# Matching an ionisation energy specification within films with (11-20) faces

To find which of 11 films with (11-20) faces reaches an ionisation energy of 5.992 eV (within 0.070 eV), candidates were run one by one with r2SCAN in the unnamed code.

From earlier calculations, the band gap of each candidate is:

| candidate | crystal structure | film | band gap (eV) |
|---|---|---|---|
| LaAlO3(11-20) | R-3c | 8.0 Å | 4.3 |
| AlInSbAs(11-20) | P3m1 | 10.8 Å | 1.2 |
| In2O3(11-20) | R-3c | 8.3 Å | 1.1 |
| GaIn4P5(11-20) | R3m | 4.1 Å | 2.1 |
| CsIBr2(11-20) | R-3m | 9.6 Å | 2.0 |
| HgZnTe2(11-20) | R3m | 11.1 Å | 1.2 |
| Si3Sn(11-20) | R3m | 6.1 Å, H-capped | 1.7 |
| Ga2InAs2P(11-20) | P3m1 | 6.2 Å | 0.7 |
| CoAgO2(11-20) | R-3m | 4.3 Å | 0.2 |
| TiO2(11-20) | P6_222 | 6.7 Å | 3.2 |
| Cd3SeS2(11-20) | P-3m1 | 3.9 Å | 1.4 |

Earlier results for films with (11-20) faces show that those with a larger band gap mostly have a higher ionisation energy. This guides the choice of candidates.

A first calculation for TiO2(11-20) returns 7.165 eV.

Next, AlInSbAs(11-20), picked for its smaller band gap of 1.2 eV because the last value was too high. It returns 5.209 eV.

The next choice follows a straight line through the last two results, which reaches the target at a band gap near 2.0 eV. Nearest remaining is CsIBr2(11-20) (2.0 eV), with 6.038 eV.

That matches the target of 5.992 eV, and the search ends after three runs.